The aim was to find the pressure at which the lattice parameter b of Be4I5Br3 (P1) reached 6.9420 Å, within 0.0100 Å. This was determined by calculations with r2SCAN+D3(BJ) in VASP 6.6.1. Calculations could be carried out only at 0, 0.5, 1 and 1.5 GPa.

The search began at 1 GPa, where the calculation gave 6.7371 Å.

The result up to this point was too low. Because pressure usually shortens the lattice parameters, the setting was changed to 0 GPa. This gave 6.9445 Å.

This met the tolerance, and the search stopped after two runs.

Interpolating between the runs, exactly 6.9420 Å would have been reached at about 0.012 GPa.